# Exercise: setting the density of TaVCN (Pmm2) by changing the strain along [100] under uniaxial stress

Here the task is to tune the strain along [100] under uniaxial stress until the density of TaVCN (Pmm2) is 10.653 g/cm³, within 0.008 g/cm³. The runs are done with MACE-MPA-0 in MACE. In this exercise, calculations are limited to -1.5, -0.75, 0, +0.75 and +1.5 %.

We start at +0.75 % and get 10.527 g/cm³.

At this point the result is too low, and stretching a crystal usually lowers its density. The search therefore continues with −0.75 %, which yields 10.610 g/cm³.

From a straight line through the last two points, the target should lie near −1.53 %. The closest setting we can use is −1.5 %, and there the result is 10.652 g/cm³.

That meets the target of 10.653 g/cm³ within the tolerance, and the search ends.